# Searching crystals of space group Pm that contain sulfur for a given band gap

Target: a band gap of 0.736 eV, with a tolerance of 0.010 eV, from a pool of 11 crystals of space group Pm that contain sulfur. We calculate candidates one by one with LDA in Quantum ESPRESSO. We used structures already relaxed with rev-vdW-DF2 and did not relax them again. For all candidates the mean atomic mass is known in advance:

```
candidate     mean atomic mass (u)
Ge7SnSe6S2                   72.82
WMo3Te6SeS                  112.36
Ge7SnTe2Se5S                 81.83
Mo4Se7S                      80.72
Mo4Te5S3                     93.17
Ge4TeSe2S                    76.02
Pb4TeSeS2                   137.44
WMo3Te6S2                   108.45
Pt3MoTe3Se4S                117.66
Mo4Se5S3                     72.90
Ge4Se3S                      69.94
```

Earlier results for crystals of space group Pm that contain sulfur show that those with a higher mean atomic mass mostly have a smaller band gap. We use this to choose the next candidate.

We start with Ge7SnTe2Se5S: 0.472 eV. Below the target, so a lower mean atomic mass is next: Ge4Se3S with 69.94 u. Result: 0.734 eV. The search stops with this crystal, since it is the one we were looking for.